### A crystal with a set bulk modulus among crystals of space group P-3m1

Looking among 12 crystals of space group P-3m1 for a bulk modulus of 85.00 GPa within 10.00 GPa. Bulk modulus is calculated for one candidate at a time, with PET-OMAD-S in UPET. The volume per atom of each candidate is known from earlier calculations.

| candidate | volume per atom (Å³) |
|---|---|
| ZrNbN2 | 11.11 |
| Cs2BrCl | 43.56 |
| TaMoC2 | 10.78 |
| NbSnC2 | 14.40 |
| BaPb2As2 | 31.64 |
| ScNbTe2 | 22.28 |
| HfTaAlC | 15.16 |
| GaIn2S3 | 20.86 |
| Ta5NbC6 | 10.96 |
| Ti3Ta3Cu2Ru4 | 14.69 |
| Al3Cu | 14.74 |
| BaCd2As2 | 26.76 |

Among crystals of space group P-3m1, a larger volume per atom has mostly gone with a lower bulk modulus in earlier results. The choice follows this. First candidate: ZrNbN2, bulk modulus 266.38 GPa. The result is too high, so BaCd2As2 follows, its volume per atom larger at 26.76 Å³. Result 47.00 GPa. The last two results, joined by a straight line, reach the target at a volume per atom of approximately 24.05 Å³. The next candidate is therefore ScNbTe2 (22.28 Å³), giving 92.88 GPa. That meets the target. The search ends with this crystal after three runs.